Which pressure brings the mean nearest-neighbour distance of YAl4BN6 (P3m1) to 1.827 Å? We accept results within 0.003 Å. Each run is done with VASP 6.6.1 at the PBE level. Runs can be done at 0, 3, 6 and 12 GPa and nowhere else. Any answer has to come from one of these settings.

Run 1 is at 0 GPa and gives 1.853 Å. So far the result is too high. From physics, pressure usually brings the atoms closer together. The next setting is chosen on the side this points to. 3 GPa gives 1.844 Å. The last two runs suggest, by a straight line, a setting of about 8.7 GPa. The closest we can use is 6 GPa. It gives 1.836 Å. A straight line through the last two points hits the target near 9.4 GPa. Running at 12 GPa, the closest setting, gives 1.821 Å. None of the available settings hits the target of 1.827 Å. It sits between the results for the adjacent settings 6 GPa and 12 GPa. Both are outside the tolerance. Of the two, 12 GPa is closer, with 1.821 Å. Linear interpolation reaches the target at about 9.6 GPa.